This search uses HSE06+D3 in VASP 6.6.1 to find the strain along [010] under uniaxial stress at which As2Se3 (C2/m) reaches a uniaxial stress of 1.1 GPa within 0.2 GPa. Only a fixed set of settings is available for the runs, namely -2, -1, +1 and +2 %.

The first run, at -2 %, gives -2.0 GPa.

The result so far is too low. Since more stretching needs more tensile stress, the next setting should lie on the side that corrects this, so we ran -1 %, which gave -0.9 GPa.

From a linear estimate based on the last two runs, about +0.8 % should reach the target. The closest setting available is +1 %, giving 1.0 GPa.

The value is within the tolerance, which completes the search after three runs.